**Choosing the biaxial strain in its plane for a set minimum direct gap in MoTeSe (single layer)**

The question is which biaxial strain in its plane brings the minimum direct gap of MoTeSe (single layer) to 1.149 eV within 0.006 eV. It is answered by runs with PBE in VASP 6.6.1. The available settings are limited to 0, +0.5, +1 and +1.5 %.

A first calculation at 0 % yields 1.278 eV. At the extreme setting of the first run, the value is too high. This leaves settings on one side only. The search moves to +1 %. It gives 1.190 eV. Joined by a straight line, the last two runs reach the target at about +1.47 %. So the next run is at +1.5 %, the nearest setting available. It gives 1.149 eV. This is within the tolerance. The search ends.